**Screening of crystals that contain calcium for a target value of formation energy**

This search concerns 17 crystals that contain calcium, of which one with a formation energy within 0.20 eV/atom of -3.21 eV/atom is to be found. Each candidate is evaluated separately in SIESTA with LDA. The mean nearest-neighbour distance of each candidate is known from earlier calculations and is listed below.

| candidate | structure | mean nearest-neighbour distance (Å) |
|---|---|---|
| Ba2Ca2Zn3HgO8 | P4/mmm | 2.1155 |
| Ca2SbI | P3m1 | 3.0391 |
| SrCaPI | Pmm2 | 2.8199 |
| BaCaZr2O6 | Pmm2 | 2.1432 |
| Ca4As2O | I4/mmm | 2.5164 |
| CaWO4 | I4_1/a | 1.8897 |
| BaCa3Zr4O12 | P-42m | 2.1508 |
| CaZrN2 | R-3m | 2.2874 |
| SrCaO2 | Pnma | 2.3143 |
| CaMg14Ta | P-6m2 | 3.0146 |
| CaLi2 | cubic Laves | 3.1618 |
| CaCuP | P6_3/mmc | 2.5178 |
| SrCaSn2O6 | P4/mmm | 2.1731 |
| Ca2N | R-3m | 2.3710 |
| BaCa2Sb2 | P-3m1 | 3.1710 |
| Ca2BiI | P3m1 | 3.0736 |
| Ca2YTaF12 | C222 | 2.0651 |

Among crystals that contain calcium, a larger mean nearest-neighbour distance has mostly been found together with a higher formation energy in earlier results, and the search is guided accordingly. Starting with Ca2BiI, a value of -1.35 eV/atom was obtained. Since the value was above the target, Ca2N was tried next, with a smaller mean nearest-neighbour distance of 2.3710 Å. The result was -1.22 eV/atom. The value obtained for Ca2N runs counter to the rule of thumb, indicating that the mean nearest-neighbour distance is not all that matters. The search is therefore continued. To bring the value down, the search moved to a smaller mean nearest-neighbour distance: CaWO4, with 1.8897 Å, gave -3.16 eV/atom. This crystal reproduces -3.21 eV/atom within the tolerance and is therefore the one that was looked for.